### Density of W6Mo (C2/m) as a function of pressure

The aim is to find the pressure at which W6Mo (C2/m) has a density of 18.426 g/cm³ to within 0.060 g/cm³. Each run is an EAM calculation in LAMMPS. No settings other than 0, 3, 6 and 12 GPa can be run.

The first run, at 0 GPa, gives 17.931 g/cm³. The current value is too low. It is known that pressure raises the density. Accordingly, 3 GPa comes next and yields 18.107 g/cm³. The last two runs, joined by a straight line, point to about 8.4 GPa. At 6 GPa, the nearest setting available, the result is 18.276 g/cm³. The last step did not go far enough. Continuing in the same direction to 12 GPa yields 18.601 g/cm³. No available setting reaches the target of 18.426 g/cm³ within the tolerance. The target lies between the results at the neighbouring settings 6 GPa and 12 GPa, but neither is close enough. The closest is 6 GPa, with 18.276 g/cm³. A straight line between the two results reaches 18.426 g/cm³ at about 8.8 GPa.